Calculations with r2SCAN+D3(BJ) in the unnamed plane-wave code search 10 crystals that contain silicon for a maximum zone-centre phonon frequency without LO shift of 885.1 cm⁻¹, within 20.0 cm⁻¹, one candidate at a time.

Earlier calculations give the bulk modulus of each candidate, as the table below lists.

```json
[
  {"candidate": "SiO2", "structure": "CdI2 type", "bulk modulus (GPa)": 100},
  {"candidate": "SiS2", "structure": "CdI2 type", "bulk modulus (GPa)": 47},
  {"candidate": "SiGeSn2O8", "structure": "P2/m", "bulk modulus (GPa)": 248},
  {"candidate": "TiSiO4", "structure": "Cmmm", "bulk modulus (GPa)": 275},
  {"candidate": "MoSiSn", "structure": "P3_212", "bulk modulus (GPa)": 174},
  {"candidate": "Mg2HfSiO6", "structure": "R3", "bulk modulus (GPa)": 174},
  {"candidate": "ZnSiN2", "structure": "P-6m2", "bulk modulus (GPa)": 217},
  {"candidate": "TiCd2SiO6", "structure": "Fm-3m", "bulk modulus (GPa)": 235},
  {"candidate": "SiSe2", "structure": "CdI2 type", "bulk modulus (GPa)": 41},
  {"candidate": "Ba2TiSiO6", "structure": "Fm-3m", "bulk modulus (GPa)": 199}
]
```

Earlier results indicate that, within crystals that contain silicon, the maximum zone-centre phonon frequency without LO shift is mostly higher where the bulk modulus is higher. This trend guides the selection.

First in line is SiSe2, with a calculated maximum zone-centre phonon frequency without LO shift of 473.9 cm⁻¹. To raise the result, the next candidate is ZnSiN2, whose bulk modulus of 217 GPa is higher. It gives 634.1 cm⁻¹. That is too low, so the next candidate has a higher bulk modulus: SiGeSn2O8, at 248 GPa. It gives 875.5 cm⁻¹. The search therefore ends with this crystal, after three runs.